Question: at which biaxial strain in the (0001) plane does the density of Co3Cu2 (P3m1) reach 8.74 g/cm³, within 0.02 g/cm³? Answered by calculations with MEAM in LAMMPS 22 Jul 2025. The admissible settings are -2, -1, 0, +1 and +2 %, and no others.

Run 1 (0 %): 8.83 g/cm³. Result so far: too high. Known relation: stretching a crystal usually lowers its density. Next setting accordingly: +2 %. Value: 8.64 g/cm³. Estimate (straight line, last two runs): +0.9 %. Available setting closest to it: +1 %, with 8.73 g/cm³. The result lies within the tolerance around the target 8.74 g/cm³. The search stops after three runs.

Table of runs, in the order performed:

```
strain (%)	density (g/cm³)
0	8.83
2	8.64
1	8.73
```